This search seeks the biaxial strain in the (001) plane at which the volume per atom of Ti2SiGe (Pmmm) equals 15.14 Å³ within 0.02 Å³, computed with PBE in VASP 6.6.1. The accessible settings are restricted to -3, -1.5, 0, +1.5 and +3 %.

A first calculation at 0 % yields 15.45 Å³. With the value too high, the next step follows from physics: stretching a crystal usually gives it more volume. Hence -3 %, giving 15.13 Å³. This is within tolerance of the target, and no further runs are needed. Between the runs, interpolation gives about -2.91 % for exactly 15.14 Å³.